**Matching a required ionisation energy within a set of films that contain zirconium**

Among 9 films that contain zirconium, a crystal with an ionisation energy of 8.7 eV (tolerance 0.1 eV) was sought. Each candidate was calculated in turn with HSE06@PBE in GPAW. The structures were not relaxed in these runs. They had been relaxed earlier with PBEsol.

The table below records the band gap of each candidate, as obtained in earlier calculations.

| candidate | crystal structure | film | band gap (eV) |
|---|---|---|---|
| ZrSiO4(001) | I4_1/a | 7.8 Å | 6.30 |
| ZrS2(001) | P2_1/c | 9.3 Å | 2.06 |
| Ba2ZrS4(100) | I4/mmm | 9.9 Å | 2.38 |
| MgZr2O5(001) | Cmcm | 10.4 Å | 5.32 |
| Zr3Ge2O10(001) | – | 8 Å, Ge at the surface | 4.41 |
| ZrSnS4(110) | – | 8 Å, S at the surface | 1.86 |
| ZrHfO4(100) | Pmmn | 7.1 Å | 5.41 |
| ZrGeTe4(110) | Cmc2_1 | 7.7 Å | 1.18 |
| BaZrS3(001) | Pnma | 10.4 Å | 2.11 |

For films that contain zirconium, earlier results indicated that the ionisation energy was mostly higher where the band gap was larger. The search made use of this.

A first calculation for ZrGeTe4(110) returned 5.1 eV. Too low. The next candidate, ZrSiO4(001), had a larger band gap (6.30 eV) and gave 8.7 eV. This crystal matched the requirement, and the search ended after two runs.